This search looked for a crystal among 9 crystals that contain copper with a density of states near the Fermi level of 0.604 states/eV per atom, within 0.040 states/eV per atom. The density of states near the Fermi level was computed one candidate at a time, with LDA in ABINIT 10.8.3. The atomic positions and cell shapes came from an earlier relaxation with PBEsol.

The mean atomic mass of each candidate was already known and is listed in the following table.

```json
[
  {"candidate": "CuC6", "structure": "P6/mmm", "mean atomic mass (u)": 19.37},
  {"candidate": "CsCuCl3", "structure": "P6_3/mmc", "mean atomic mass (u)": 60.56},
  {"candidate": "Al2Cu", "structure": "P4/mmm", "mean atomic mass (u)": 39.17},
  {"candidate": "ZnCuP", "structure": "half-Heusler", "mean atomic mass (u)": 53.30},
  {"candidate": "TiCu", "structure": "Pnma", "mean atomic mass (u)": 55.71},
  {"candidate": "Ca2CuCl2O2", "structure": "I4/mmm", "mean atomic mass (u)": 35.23},
  {"candidate": "CuIr2", "structure": "P4/mmm", "mean atomic mass (u)": 149.33},
  {"candidate": "TaCu2W", "structure": "Heusler", "mean atomic mass (u)": 122.97},
  {"candidate": "ZnNiCu2", "structure": "P4/mmm", "mean atomic mass (u)": 62.79}
]
```

The choice was guided by earlier results for crystals that contain copper, in which a higher mean atomic mass was mostly found together with a higher density of states near the Fermi level.

I started with Ca2CuCl2O2, which gave 0.129 states/eV per atom.

To bring the value up, a candidate with a higher mean atomic mass was needed. The choice was ZnNiCu2, at 62.79 u, and its result was 0.279 states/eV per atom.

A straight line through the last two results put the target at a mean atomic mass of about 122.50 u. Of the remaining candidates, TaCu2W came closest, with 122.97 u, and it gave 1.130 states/eV per atom.

In total, three runs were made. Judging from the results and the rule used for the search, the mean atomic mass of the wanted crystal was expected to lie between 62.79 u and 122.97 u. None of the remaining candidates had a mean atomic mass in this range, so the search ended there. The closest value had been 0.279 states/eV per atom, obtained for ZnNiCu2.